# In-plane stress of GaCuSe2 (I-42d) as a function of biaxial strain in the (001) plane

We look for the biaxial strain in the (001) plane at which GaCuSe2 (I-42d) has an in-plane stress of −0.67 GPa, within 0.10 GPa. The runs use PBEsol in GPAW. Admissible settings: -1.6, -0.8, +0.8 and +1.6 %. No intermediate values can be computed.

First run: −1.6 %, result −1.40 GPa. With the value too low, the next setting is chosen on the side indicated by physics: more stretching needs more tensile stress. This gives +0.8 %, with the result 0.65 GPa. A straight line through the last two runs reaches the target at about −0.75 %. The nearest available setting is −0.8 %, which gives −0.68 GPa. This meets the target −0.67 GPa within the tolerance. The search ends, having taken three runs.